Finding the share of Ba replaced by Sr that gives BaTe (rock salt) a chosen transverse speed of sound

Calculations with PET-OMAD-S, run in UPET, can tell us at which share of Ba replaced by Sr the transverse speed of sound of BaTe (rock salt) comes to 2.03 km/s, within a tolerance of 0.01 km/s. Only the following settings can be computed: 0, 25, 50, 75 and 100 %.

At 25 %, the starting point, the result is 1.81 km/s. That is too low, and a single run does not show which way to move, so a second run is made at 50 %. It gives 1.88 km/s. Still short of the target, we push on to 75 %. The run there yields 1.96 km/s. If the result changed in a straight line, the target would lie at about 97 %. The run at 100 %, the nearest available setting, gives 2.03 km/s. With this, the target of 2.03 km/s is met within the tolerance, and no further runs are needed.